At what share of Br replaced by Cl does the mean nearest-neighbour distance of CsPbBr3 (cubic perovskite) reach 3.2460 Å, within 0.0080 Å? Calculations with PBE in GPAW answer the question. Runs were possible at a fixed set of values, namely 0, 33.3, 66.7 and 100 %.

A first run at 66.7 % returns 3.1290 Å. So far the value is too low. To learn which way to move, we also run at 33.3 %. That gives 3.1754 Å. The last step went the right way, but not far enough. The next run goes further, to 0 %, and gives 3.2516 Å. The value falls within the tolerance. With three runs, the search is complete.